Sought: one of 13 crystals that contain fluorine with a bulk modulus of 20.1 GPa, within 3.0 GPa. Candidates are calculated one at a time with MACE-MPA-0 in MACE.

For each candidate, the volume per atom from earlier calculations is:

```
candidate                  volume per atom (Å³)
K2NaCrF6 (Fm-3m)                         15.289
Cs3CuF5 (P4/mbm)                         23.793
Zn3CoF8 (C2/m)                           12.303
Sr2MnInO5F (Pmmm)                        13.533
Na4ClF3 (Pm-3m)                          16.547
NaF (rock salt)                          13.320
MgZn2CoF8 (P-1)                          12.088
CoNiF4 (Cmmm)                            11.880
CrCoCl2F2 (Cmmm)                         16.453
RbF (zinc blende)                        30.909
BaF2 (fluorite)                          20.855
NaMnF3 (cubic perovskite)                14.928
ZrMnF6 (Fm-3m)                           18.281
```

Earlier results for crystals that contain fluorine show that a larger volume per atom mostly goes with a lower bulk modulus. This guides the choice of candidates. ZrMnF6 is calculated first and gives 82.4 GPa. The value lies above the target, so Cs3CuF5 is chosen for its larger volume per atom, 23.793 Å³. It yields 20.5 GPa. The result is within the tolerance. This crystal is the one sought, found after two runs.